Our goal is a uniaxial stress of -2.9 GPa for TiTaSiGe (Pmmm), within 0.3 GPa, and the setting we can change is the strain along [100] under uniaxial stress. We find it by running PBE calculations in GPAW. Only the following settings are open to us for calculations: -2, -1, +1 and +2 %. Any answer must come from one of these.

Our first calculation is at -1 %, and the result is -1.4 GPa.

At this point the result is too high. Here a basic fact helps us: more stretching needs more tensile stress. Following it, we choose -2 % for the next run and obtain -2.7 GPa. This is within the tolerance, so we stop. In total the search needed two runs.